### Screening crystals that contain tungsten by longitudinal speed of sound

Goal of this workflow: among 12 crystals that contain tungsten, find one whose longitudinal speed of sound is within 0.080 km/s of 5.254 km/s. The candidates are calculated one at a time in UPET at the PET-OMAD-S level. For reference, the candidates and their volumes per atom from earlier calculations are:

```
candidate   structure  volume per atom (Å³)
HfTiWN3          P3m1                10.229
VWN2            P-6m2                 9.281
NbW3            Fm-3m                16.095
WSO2           P4/mmm                16.894
TaNb2Al2W3         C2                16.063
TaNb2WC2         P3m1                13.348
WGeC2            P3m1                12.415
MgZnW2N4         Imm2                 9.726
Hf3WCN3          P4mm                11.219
W4Mo3          I4/mmm                15.535
TiCuRuW          P4mm                14.071
Ti2WMoCN         Pmm2                12.191
```

Earlier results for crystals that contain tungsten show that those with a larger volume per atom mostly have a lower longitudinal speed of sound. This guides which candidate to try next.

Our first calculation is for VWN2, with a result of 7.118 km/s. Too high, so we pick a candidate with a larger volume per atom. W4Mo3 has 15.535 Å³ and gives 5.229 km/s. That matches 5.254 km/s within the tolerance, so this crystal is the one, found after two runs.